Setting the volume per atom of Ga2O3 (C2/m) by means of pressure

Runs with PBE in the unnamed code are used to find the pressure at which Ga2O3 (C2/m) reaches a volume per atom of 10.56 Å³. A deviation of up to 0.05 Å³ is accepted. Calculations are available only at -2, -1, 0, 0.9, 2.1, 4.5, 9, 15, 22.5 and 30 GPa.

The starting point is 0 GPa. There the value is 10.97 Å³. A result that is too high calls for a change of setting. The change is chosen because pressure lowers the volume per atom. 2.1 GPa is taken next. It yields 10.82 Å³. A straight line through the last two runs reaches the target at about 5.74 GPa. The nearest available setting is 4.5 GPa. It gives 10.67 Å³.

Further in the same direction lies 15 GPa. The run there gives 10.09 Å³. Between 4.5 GPa and 15 GPa the value passes the target. The next run is placed at 9 GPa. It gives 10.41 Å³. Settings 4.5 GPa and 9 GPa are neighbours. One result lies above 10.56 Å³, the other below it. Both are outside the tolerance. The closer result belongs to 4.5 GPa and is 10.67 Å³. A linear estimate places the target at about 6.40 GPa.